**Searching films that contain molybdenum for a target density of states near the Fermi level**

Goal: a density of states near the Fermi level of 0.653 states/eV per atom, within 0.020 states/eV per atom, among 12 films that contain molybdenum. Candidates are calculated singly with PBEsol in the unnamed plane-wave code.

From earlier calculations, the candidates have the following mean nearest-neighbour distances:

| candidate | crystal structure | film | mean nearest-neighbour distance (Å) |
|---|---|---|---|
| TiAl4Mo(001) | C2/m | 6.0 Å | 2.664 |
| Ta3WMo2(110) | P4/mmm | 4.5 Å | 2.644 |
| CrFe2MoSi4(001) | – | 9 Å, Cr at the surface | 2.349 |
| TaWMoP3(11-20) | P3m1 | 8.1 Å | 2.414 |
| MoAs2(010) | C2/m | 6.6 Å | 2.533 |
| TiMo3N2(010) | Imm2 | 6.3 Å | 2.031 |
| WMoSi2C4(11-20) | P3m1 | 6.2 Å | 1.873 |
| VMoN2(10-10) | P-3m1 | 4.8 Å | 2.011 |
| NbW2Mo3(100) | C2/m | 9.5 Å | 2.645 |
| TiMo6(100) | C2/m | 8.9 Å | 2.551 |
| W2MoSi6(100) | C2/m | 7.8 Å | 2.534 |
| W3Mo2(010) | Fmmm | 4.5 Å | 2.570 |

Earlier results hold a useful trend for films that contain molybdenum. Their densities of states near the Fermi level mostly rise with their mean nearest-neighbour distances, so a larger mean nearest-neighbour distance points to a higher density of states near the Fermi level, and this guides the choice.

First comes TiMo6(100), whose density of states near the Fermi level is 0.736 states/eV per atom. The value exceeds the target. A crystal with a smaller mean nearest-neighbour distance is next, TaWMoP3(11-20) with 2.414 Å, and it gives 0.749 states/eV per atom. The result for TaWMoP3(11-20) moved away from the target, against the rule of thumb. So the mean nearest-neighbour distance is not all that counts, and the search goes on. Since the value lies above the target, the search moves to a smaller mean nearest-neighbour distance and takes CrFe2MoSi4(001) (2.349 Å), which yields 0.759 states/eV per atom. Against the rule of thumb, CrFe2MoSi4(001) moved the value away from the target. The mean nearest-neighbour distance alone does not decide the outcome. Since the result lies above the target, the next candidate has a smaller mean nearest-neighbour distance. It is VMoN2(10-10), at 2.011 Å, and it gives 0.541 states/eV per atom. This is too low, so the next candidate has a larger mean nearest-neighbour distance: TiMo3N2(010), at 2.031 Å. It gives 0.662 states/eV per atom. This is the crystal sought. It was found after five runs.